### The share of I replaced by F required for a set longitudinal speed of sound in KI (rock salt)

For KI (rock salt), the longitudinal speed of sound depends on the share of I replaced by F. Using PBEsol in VASP 6.6.1, we search for the share of I replaced by F that gives 2.470 km/s, within 0.100 km/s. Consider only 0, 25, 50, 75 and 100 %, since runs at any other setting are not possible here.

Start with 100 %. The result is 4.750 km/s. The first value is too high, and it was obtained at an end of the range. Only one direction is left. Setting 75 % gives 3.620 km/s. The line through the two most recent results meets the target at roughly 50 %. Rounded to an available setting, this is 50 %, giving 3.104 km/s. From the last two runs, a linear estimate gives 19 %. The run at the nearest setting, 25 %, yields 2.775 km/s. A straight line through the last two runs reaches the target at about 2 %. The nearest available setting is 0 %, which gives 2.525 km/s. The result is within the tolerance of the target value, so no further run is needed. The search took five runs.